At which biaxial strain in the (0001) plane does the maximum zone-centre phonon frequency without LO shift of BN (wurtzite) come to 1091.5 cm⁻¹, within 0.9 cm⁻¹? This was determined from PBE calculations in VASP. Apart from 0, +0.5, +1 and +1.5 %, no settings are accessible to the runs.

Starting at 0 %, the result is 1110.2 cm⁻¹. The first run was made at an extreme of the available settings, and its result was too high. Only settings on one side therefore remain, so +0.5 % was tried next. This gave 1104.0 cm⁻¹.

A linear estimate from the last two runs puts the target at about +1.51 %. The closest setting available, +1.5 %, was used and gives 1092.0 cm⁻¹. With this, the tolerance is satisfied and the search was stopped.